Which of 15 crystals of space group Pnma has a volume per atom of 12.0 Å³, within 0.3 Å³? We calculate the volume per atom for one candidate at a time with PBE in VASP 6.6.1.

For all candidates, the mean atomic mass is available beforehand, as listed below.

| candidate | mean atomic mass (u) |
|---|---|
| NbNiAsP | 64 |
| HoNiCu5 | 77 |
| ZrNiAs | 75 |
| LiFePO4 | 23 |
| Pd2Ge | 95 |
| VCoAs | 62 |
| ZrAu4 | 176 |
| TmFeRhPb4 | 165 |
| Rh2Sn | 108 |
| TmVRh | 108 |
| NiReP | 92 |
| MnNiSi | 47 |
| SrCo4B | 56 |
| PtGe | 134 |
| Ho2CoNi2Rh | 102 |

Among crystals of space group Pnma, a higher mean atomic mass mostly goes with a larger volume per atom, according to earlier results. The search uses this to choose among the candidates. We start with VCoAs, which gives 12.9 Å³. The result lies above the target. We move to a lower mean atomic mass and take MnNiSi (47 u), which yields 11.9 Å³. With this result, the crystal matches the target, and the search finishes.